Problem: at which biaxial strain in the (001) plane does the volume per atom of SiGe (Pmm2) reach 21.510 Å³, to within 0.060 Å³? We answer this with r2SCAN calculations in GPAW 26.7.0. Keep in mind that calculations are available only at -1.5, 0, +1.5 and +3 %, so the answer has to be one of these settings.

We start at +3 % and obtain 22.270 Å³.

So far the result is too high. Recall that stretching a crystal usually gives it more volume. Following that, we try +1.5 % next and obtain 21.873 Å³.

Drawing a straight line through the last two results, we expect the target at about +0.1 %. The nearest setting we can use is 0 %, and it gives 21.469 Å³.

The result lies within the tolerance, and we are done.

To close, the table shows all runs in the order in which they were made.

```
strain (%)  volume per atom (Å³)
3                         22.270
1.5                       21.873
0                         21.469
```